# Finding the right pressure for a chosen lattice parameter c in YSc3InN5 (Imm2)

At which pressure does the lattice parameter c of YSc3InN5 (Imm2) reach 15.9501 Å, within 0.0200 Å? Calculations with r2SCAN in VASP can answer this. Runs were possible at a fixed set of settings only. These were 0, 5, 10 and 15 GPa.

The first run is at 0 GPa. It gives 16.2645 Å. It is known that pressure usually shortens the lattice parameters. With the value too high, the search turns to 10 GPa. The result there is 16.0145 Å. This is closer, but not there yet. We push on to 15 GPa and get 15.9062 Å. The best the search can offer is 15 GPa, with 15.9062 Å. It is not within the tolerance. The target of 15.9501 Å lies between the results for the neighbouring settings 10 GPa and 15 GPa. On a straight line between those results, it would be reached at about 13.0 GPa.